### A target minimum direct gap among crystals that contain cadmium

The target is a minimum direct gap of 1.043 eV, with a tolerance of 0.200 eV, among 13 crystals that contain cadmium. Each candidate is calculated in turn with HSE06@PBE in GPAW 26.7.0. Before these calculations, the crystal structures had been relaxed with PBE.

Already available for all candidates is the mean atomic mass, given in this table.

| candidate | structure | mean atomic mass (u) |
|---|---|---|
| SrCdF4 | P4/mmm | 46 |
| Cd4SiSnO8 | F-43m | 52 |
| Mg3Zn2CdSe6 | P3m1 | 66 |
| MgCd2Se3 | P6_3mc | 81 |
| Mg3Cd3SeS5 | P3m1 | 54 |
| CaCdF4 | P4/mmm | 38 |
| ZrHfCd2O6 | R3 | 59 |
| Li2ZnCdP2 | P-4m2 | 42 |
| ZnCd2Se2S | Cm | 80 |
| Cd2TeS | Cm | 96 |
| ZnCdSe2 | Pmc2_1 | 84 |
| Zn2CdS3 | I-4m2 | 57 |
| Mg3CdO4 | P-4m2 | 31 |

The choice of candidates follows a pattern seen in earlier results for crystals that contain cadmium: a higher mean atomic mass mostly comes with a smaller minimum direct gap.

First in line is ZnCd2Se2S, with a minimum direct gap of 1.627 eV. With the result too high, MgCd2Se3 follows, having a higher mean atomic mass of 81 u. It gives 1.791 eV. Contrary to the rule of thumb, MgCd2Se3 took the value further from the target. Clearly mean atomic mass does not decide everything, and the search continues. Since the value is above the target, a candidate with a higher mean atomic mass is chosen: ZnCdSe2, at 84 u. Its result is 1.623 eV. Since the value is above the target, a candidate with a higher mean atomic mass is chosen: Cd2TeS, at 96 u. Its result is 1.097 eV. That is within the tolerance: the crystal sought is Cd2TeS, with 1.097 eV, found after four runs.